Among 8 crystals that contain tantalum, one with a Debye temperature of 510 K, within 10 K, was sought by calculating candidates in sequence with UPET and PET-OMAD-S. The mean nearest-neighbour distance of each candidate is known from earlier calculations and is listed in the following table.

| candidate | mean nearest-neighbour distance (Å) |
|---|---|
| TaRu3 (Cu3Au type) | 2.72 |
| TaPt (P4/mmm) | 2.79 |
| TiTaSiC3 (C222) | 1.96 |
| Ta3Nb (Cmmm) | 2.84 |
| TaPt2W5 (P-4m2) | 2.57 |
| Ta2NbB6 (R-3m) | 2.00 |
| TaN (WC type) | 2.22 |
| ZrTaNb2N4 (P-6m2) | 2.19 |

Among crystals that contain tantalum, a larger mean nearest-neighbour distance has mostly gone with a lower Debye temperature in earlier results. This guided the choice of candidates.

A first calculation for Ta3Nb gave 162 K.

The value was too low. ZrTaNb2N4 has a smaller mean nearest-neighbour distance (2.19 Å) and gave 595 K.

I estimated the required mean nearest-neighbour distance at about 2.32 Å with a straight line through the last two points. TaN, at 2.22 Å, was the closest match left and gave 543 K.

With the result too high, a larger mean nearest-neighbour distance was called for, and TaPt2W5 (2.57 Å) came next, giving 292 K.

The results and the search rule place the wanted crystal at a mean nearest-neighbour distance between 2.22 Å and 2.57 Å. Because no untried candidate lies in that range, the search ends here after four runs. Of the crystals computed, TaN came nearest, at 543 K.